Pressure as a control on the minimum direct gap of Ag2Se (Pn-3m)

We ask at which pressure the minimum direct gap of Ag2Se (Pn-3m) reaches 1.540 eV, within 0.004 eV, and answer this with LDA calculations in ABINIT. Calculations are available only at the following settings: 0, 0.5, 1 and 1.5 GPa.

We begin at 0 GPa, where the calculation yields 1.455 eV.
With the extreme setting already giving too low a value, the search can only proceed in one direction. The next run therefore uses 1 GPa, and the value it gives is 1.512 eV.
A straight line through the last two runs reaches the target at about 1.49 GPa. The nearest available setting is 1.5 GPa, which gives 1.539 eV.
This meets the target of 1.540 eV within the tolerance, which concludes the search after three runs.